**Finding the biaxial strain in the (0001) plane at which Cs2O (R-3m) reaches a target electronic permittivity**

The aim of this numerical experiment is to find the biaxial strain in the (0001) plane at which the electronic permittivity of Cs2O (R-3m) reaches 4.654, within 0.009, using PBEsol calculations in the unnamed code. Within the present set of calculations, the setting can take only the values -1.2, 0, +1.2 and +2.4 %, and values in between are not accessible.

A first calculation at 0 % gives a value of 4.603.

This value is too low, and since a single run does not show which way to go, a second run is made at −1.2 %. It gives 4.659.

The target of 4.654 is thus met within the tolerance, which concludes the search.